## The pressure required for a prescribed lattice parameter a in CsLiAu2Cl6 (I-4m2)

This search targets a lattice parameter a of 7.08 Å (within 0.02 Å) for CsLiAu2Cl6 (I-4m2) by varying the pressure. All runs use r2SCAN in VASP. Only the settings 0, 1.5, 3 and 4.5 GPa could be computed, so the answer has to be chosen from among them.

At 0 GPa, the first calculation yields 7.34 Å. At this point my result was too high. It is known that pressure usually shortens the lattice parameters, so the next setting I chose was 3 GPa, and it yielded 7.08 Å. This matches the target of 7.08 Å within the tolerance, so I stopped the search after two runs.